Among 9 crystals that contain sulfur, I wanted one with a density of 6.565 g/cm³, to within 0.070 g/cm³. The density was calculated with vdW-DF-cx in SIESTA for one candidate at a time. For each candidate the mean atomic mass is already known and given here.

```
candidate           mean atomic mass (u)
CoSBr (Pmmn)                        57.0
Ge4Se3S (Pm)                        69.9
Mg3Zn2Cd3S8 (C2/m)                  49.8
GeSnS2 (Cm)                         63.9
NbSeS (P-3m1)                       68.0
NbWTe3S (P3m1)                     115.3
NbPt2S6 (C2/m)                      75.0
WMoS6 (Amm2)                        59.0
CdHgSeS (P3m1)                     106.0
```

Earlier results for crystals that contain sulfur show that those with a higher mean atomic mass mostly have a higher density. I used this to guide the choice.

For NbSeS, the first one I calculated, the density is 5.581 g/cm³. Too low. I moved to NbPt2S6, whose mean atomic mass is higher at 75.0 u, and got 6.601 g/cm³. This is the crystal I was looking for, so the search ends here.